Finding the biaxial strain in the (010) plane that gives Sr2ZrO4 (Pbam) its wanted density

This search asks at which biaxial strain in the (010) plane Sr2ZrO4 (Pbam) reaches a density of 5.088 g/cm³, within 0.005 g/cm³. VASP with PBE supplies the values. Only the settings -1, -0.5, 0, +0.5 and +1 % are available for a run, and the search stays within them.

Starting at 0 %, we find 5.114 g/cm³. The current result is too high. Since stretching a crystal usually lowers its density, the next run moves to +1 %, which gives 5.065 g/cm³. A straight line through the last two runs reaches the target at about +0.53 %. The nearest available setting is +0.5 %, and it gives 5.090 g/cm³. That is close enough to the target of 5.088 g/cm³, and the search ends here.